Our goal is a crystal with a formation energy of -0.34 eV/atom, allowing 0.05 eV/atom either way. There are 11 crystals of space group Pmc2_1 to choose from, and each calculation, done with PBEsol in VASP 6.6.1, covers one of them.

To guide the choice, we use the mean atomic mass, which is known for all candidates:

```
candidate,mean atomic mass (u)
ZnGeO2,42.5
CrMoO6,30.5
NiIrGe2,99.0
MnFeW2Si4,73.9
In2AsN,79.6
ZrNiSi2,51.5
HfTiSi2,70.6
SrCaH4,22.0
B2PN,16.7
ZnCdTe2,108.2
AgBiAsI,129.7
```

Among crystals of space group Pmc2_1, a higher mean atomic mass has mostly gone with a higher formation energy in earlier results, which tells us where to look.

First up is AgBiAsI, with a result of 0.15 eV/atom. Too high a result points to a lower mean atomic mass, and NiIrGe2, at 99.0 u, is calculated next, yielding -0.37 eV/atom. That matches the target of -0.34 eV/atom, so the search ends with this crystal.